The question is which of 10 crystals that contain chromium comes within 0.2 g/cm³ of a density of 4.9 g/cm³. Calculations with PET-OMat-S in UPET check one candidate at a time.

The mean atomic mass of each candidate, known beforehand, appears below.

```
candidate,mean atomic mass (u)
LaCrO3 (R-3c),48
Nb2Cr3Mo (R-3m),73
ZrHfCrN3 (I4mm),61
Cr3TeO8 (Pm),34
TiCr4C5 (R-3m),32
ZrNb2Cr2N5 (Imm2),45
YCrO3 (R-3c),38
HfNb2CrC4 (R3m),58
Cr2AlC (P6_3/mmc),36
ZnCrAlS4 (Imma),39
```

The choice follows a trend seen in earlier results for crystals that contain chromium. Those with a higher mean atomic mass mostly have a higher density.

The candidate ZrHfCrN3 goes first and gives 9.1 g/cm³. That is too high, so the next candidate has a lower mean atomic mass: Cr3TeO8, at 34 u. It gives 4.8 g/cm³. The result matches the target of 4.9 g/cm³ within the tolerance. This is the crystal the search looks for.